**Screening films with (110) faces that contain oxygen for a chosen band gap**

Here 10 films with (110) faces that contain oxygen are screened for a band gap of 2.0 eV, with a tolerance of 0.2 eV, by calculating one candidate after the other with LDA in VASP.

Earlier calculations already give the mean nearest-neighbour distance for every candidate, as listed here:

```
candidate      crystal structure                     film  mean nearest-neighbour distance (Å)
Ti4SeO7(110)                   –  13 Å, Se at the surface                                 1.95
TiO2(110)                      –   13 Å, O at the surface                                 1.86
HfSiO4(110)             I4_1/amd                    6.9 Å                                 1.71
Sc2Si2O7(110)               C2/m                   10.1 Å                                 1.70
LiInO(110)                P4/mmm                    4.1 Å                                 2.10
ZrHfO4(110)               I4_1/a                    7.1 Å                                 2.00
MgZnO2(110)               P4/mmm                    6.3 Å                                 2.08
Cd3CuO4(110)                   –  14 Å, Cu at the surface                                 2.05
HfTi2N2O(110)               I4mm                    4.3 Å                                 2.08
MgO(110)             zinc blende                   11.2 Å                                 1.92
```

Earlier results for films with (110) faces that contain oxygen show that those with a larger mean nearest-neighbour distance mostly have a smaller band gap, which helps guide the choice of the next candidate.

The first candidate is MgZnO2(110), and its band gap comes out at 1.3 eV. The value falls short, so the next choice is Cd3CuO4(110), whose mean nearest-neighbour distance of 2.05 Å is smaller. Its result is 0.0 eV. For Cd3CuO4(110) the value went the wrong way despite the rule of thumb, which shows that the mean nearest-neighbour distance alone does not decide the outcome. Even so, the search goes on. Being too low, this calls for a candidate with a mean nearest-neighbour distance that is smaller. TiO2(110), at 1.86 Å, gives 2.0 eV. This is the crystal we were looking for, so the search stops here.